A computational search of germanium-doped crystals that contain oxygen for a specified maximum gap near the Fermi level

The maximum gap near the Fermi level is to be calculated, candidate by candidate, for 9 germanium-doped crystals that contain oxygen until one matches 0.48 eV within 0.10 eV. All runs use PBEsol in Quantum ESPRESSO. The candidates and their distance to the site's neighbours, as obtained in earlier calculations, are:

| candidate | crystal structure | defect | mean distance to neighbours (Å) |
|---|---|---|---|
| SnO2 | P4_2/mnm | Ge-doped, cell of 24 atoms | 2.315 |
| Y2Si2O7 | C2/m | Ge-doped, cell of 33 atoms | 1.746 |
| ZrO2 | rutile | Ge-doped, cell of 24 atoms | 1.950 |
| Ni2SiO4 | spinel | Ge-doped, cell of 28 atoms | 1.791 |
| AlGaO3 | Cm | Ge-doped, cell of 30 atoms | 2.045 |
| RbMgBO3 | P6_3/mmc | Ge-doped, cell of 36 atoms | 1.778 |
| BaZrP2O8 | P-3m1 | Ge-doped, cell of 36 atoms | 1.747 |
| Al3NO3 | R-3m | Ge-doped, cell of 28 atoms | 2.256 |
| GaInCu2O4 | P-3m1 | Ge-doped, cell of 32 atoms | 1.945 |

Prior data on germanium-doped crystals that contain oxygen link a larger distance to the site's neighbours with a smaller maximum gap near the Fermi level in most cases. This relation directs the search.

Starting with Ge-doped GaInCu2O4, we obtain a maximum gap near the Fermi level of 0.20 eV. This is too low, so a crystal with a smaller distance to the site's neighbours follows: Ge-doped Ni2SiO4, with 1.791 Å. It gives 0.49 eV. This is the crystal sought, and the search ends after two runs.